## Adjusting pressure to reach a target density in SeS (P2)

For SeS (P2), the pressure is varied until the density comes to 3.7 g/cm³ within 0.1 g/cm³, with each run calculated by PET-OMat-S+D3(BJ) in UPET 0.3.1. Runs are possible only at the following settings: 0, 1.5, 3 and 4.5 GPa.

At 1.5 GPa, the first result is 4.1 g/cm³. Our value at this stage is too high, and pressure raises the density. The next setting is therefore 0 GPa, with a result of 3.8 g/cm³. The search is complete after two runs, since the value meets the tolerance.